A crystal with a set formation energy among crystals of space group C2

Search over 14 crystals of space group C2. Target formation energy: -1.209 eV/atom within 0.100 eV/atom. Each candidate is a separate PBE calculation in the unnamed plane-wave code.

Earlier calculations give the mean nearest-neighbour distance for every candidate. These values are listed here.

```
candidate,mean nearest-neighbour distance (Å)
Zn2Ge2As3P,2.42
Ga3In2P5,2.43
Ga3In2Sb5,2.73
CdSi2SnO7,1.73
SiGe3Sn6Pb2,2.72
Fe3RuN,1.90
AuB3O6,1.45
KMnP2S7,2.19
AlInHgTe2Se2,2.58
Zr2HfTiSi4O16,1.74
YSc2AlSi4O14,1.72
Li2PdO2,1.99
CsNiAs2Te7,2.78
Nb2ZnCdO7,1.92
```

Guide for this search: among crystals of space group C2, those with a larger mean nearest-neighbour distance mostly have a higher formation energy. This comes from earlier results.

First: AuB3O6. Result: -1.671 eV/atom.

The value is too low, so the search moves to a larger mean nearest-neighbour distance. YSc2AlSi4O14 has 1.72 Å, and its result is -3.057 eV/atom.

YSc2AlSi4O14 went the wrong way. So the mean nearest-neighbour distance alone does not decide the result. The search continues. Since the target is undershot, the next candidate is Ga3In2P5, whose mean nearest-neighbour distance is larger at 2.43 Å, and it returns -0.345 eV/atom.

The two latest results on a straight line point to a mean nearest-neighbour distance near 2.20 Å. Of the remaining crystals, KMnP2S7 is closest, with 2.19 Å. It gives -0.517 eV/atom.

Too high. So the next pick has a smaller mean nearest-neighbour distance. Nb2ZnCdO7, with 1.92 Å, gives -2.143 eV/atom.

By a straight line through the last two points, the target lies at a mean nearest-neighbour distance of about 2.08 Å. The next pick is Li2PdO2 (1.99 Å), which gives -1.270 eV/atom.

This crystal fits. The search is complete after six runs.